We searched for the strain along [010] under uniaxial stress that gave Ta2O5 (Cmmm) a uniaxial stress of -5.68 GPa, within 0.60 GPa. The calculations used LDA in SIESTA. We could run the calculations at -2, -1, +1 and +2 % and at no other settings.

The first run was at -1 %. It gave -2.88 GPa. So far the result was too high. It is known that more stretching needs more tensile stress. That pointed to -2 % as the next setting. The run gave -5.95 GPa. This lay within the tolerance of the target, so we stopped.